## Which of the crystals of space group R-3m has the wanted maximum atomic spin moment

Which of 9 crystals of space group R-3m has a maximum atomic spin moment of 0.9 μB, within 0.1 μB? We calculated the maximum atomic spin moment one candidate at a time with WC in SIESTA 5.4.2. Before the calculations, the structures were relaxed with a different method, PBEsol. The density of states near the Fermi level of every candidate is available from earlier calculations and is collected here.

```
candidate  DOS within 0.2 eV of the Fermi level (states/eV per atom)
Ru6GeSn                                                        1.067
CoNi                                                           1.071
Ni3Pd4                                                         1.613
FeNi                                                           1.065
FePt                                                           0.767
Ni3Pd                                                          1.613
HfVO4                                                          0.482
Ta4CrC5                                                        0.325
FePd                                                           0.847
```

Since crystals of space group R-3m with a higher density of states near the Fermi level have mostly shown a smaller maximum atomic spin moment in earlier results, the candidates are chosen with this in mind. For FePt, the first candidate, the maximum atomic spin moment is 2.9 μB. Too high, so a higher density of states near the Fermi level was needed next. Ni3Pd4, with a density of states near the Fermi level of 1.613 states/eV per atom, yields 0.9 μB. The result falls within the tolerance, so this is the crystal the search was looking for.